## Finding the biaxial strain in the (111) plane that gives SrS (rock salt) the wanted minimum direct gap

At which biaxial strain in the (111) plane does the minimum direct gap of SrS (rock salt) reach 4.46 eV, within 0.01 eV? I ran G0W0@PBE calculations in ABINIT to find out. The crystal structures were relaxed with PBEsol beforehand. For this check, the available settings are 0, +1.5, +3 and +4.5 %, so the answer has to come from one of those.

At +4.5 % the result is 4.42 eV.

The value from the first run is too low, and that run used the end setting of the range. So the only settings worth trying are on the opposite side. With +1.5 % the result is 4.48 eV.

The last two runs, joined by a straight line, hit the target at roughly +2.5 %. +3 % is the nearest setting I can use, and it gives 4.46 eV.

That meets the target of 4.46 eV within the tolerance. The search is finished.